Identification of a crystal with a given density among crystals of space group P4/nmm that contain germanium

The question addressed was which of 15 crystals of space group P4/nmm that contain germanium attains a density of 7.35 g/cm³, within 0.30 g/cm³. The density was calculated successively for single candidates, using MACE-MPA-0 with MACE. The following table lists the candidates together with their known mean atomic mass.

```
candidate,mean atomic mass (u)
NaAlGe,41
Pd2PtIrGe2,124
MnAlGe,52
HfNiGe,103
CoNiGe4,68
ZnGeO2,43
PdIrGe,124
Pd2IrRuGe2,109
BaHfGe,129
AlCoGe,53
TaRuGe,118
TaPtGe,150
LuTiGe,98
NiWGe,105
SrGeN2,47
```

Earlier results for crystals of space group P4/nmm that contain germanium show that those with a higher mean atomic mass mostly have a higher density. This is used to guide the choice of candidates.

The first candidate was HfNiGe, for which a density of 10.86 g/cm³ was obtained. The value exceeds the target. Accordingly, CoNiGe4, whose mean atomic mass is lower at 68 u, was calculated next and yielded 7.26 g/cm³. The target of 7.35 g/cm³ is thus met within the tolerance, and the search is concluded after two runs.